## SnS2 (P6_3mc): setting the extinction coefficient at 193 nm with the pressure

At what pressure does the extinction coefficient at 193 nm of SnS2 (P6_3mc) come to 2.55, within 0.02? Calculations with r2SCAN+D3(BJ) in VASP 6.6.1 answer this. The available settings are limited to 0, 2, 4, 6 and 8 GPa.

At 0 GPa, the first calculation yields 2.38. The first run already used a setting at one end of the range, and its result came out too low. That leaves only the settings on one side, so the next run uses 4 GPa, which gives 2.56. This lies within the tolerance around the target of 2.55, and the search stops after two runs.